Which of 11 crystals that contain rubidium has an effective electron mass of 0.43 mₑ, to within 0.02 mₑ? Calculations with PBE+D3(BJ) in VASP, one candidate at a time, answer this. From previous calculations, the band gap of each candidate is as follows.

```
candidate      structure  band gap (eV)
Rb2CdI3Cl           Immm          1.859
Rb2CdCl4          I4/mmm          3.175
RbKBr2O8             R3m          2.824
Rb2S        antifluorite          2.064
Rb2CdI2Cl2        I4/mmm          2.308
Rb3HI2            P4/mmm          3.222
RbNaI2O8             R3m          2.376
RbLiBr2O8            R3m          2.453
Rb2CaH2Cl2        P4/mmm          3.671
Rb2Na2Br2O        I4/mmm          0.981
CsRbCd2Br6         Fm-3m          0.796
```

The choice is guided by earlier results for crystals that contain rubidium, in which candidates with a larger band gap mostly have a larger effective electron mass.

1. The search begins with Rb2CaH2Cl2, giving 0.88 mₑ.
2. The result is too high. Choosing a smaller band gap, we take Rb2S, whose band gap is 2.064 eV, and get 0.34 mₑ.
3. From a straight line through the last two results, the band gap we want is about 2.332 eV. The nearest remaining candidate is Rb2CdI2Cl2 (2.308 eV), giving 0.44 mₑ.

This crystal is the one sought, which ends the search after three runs.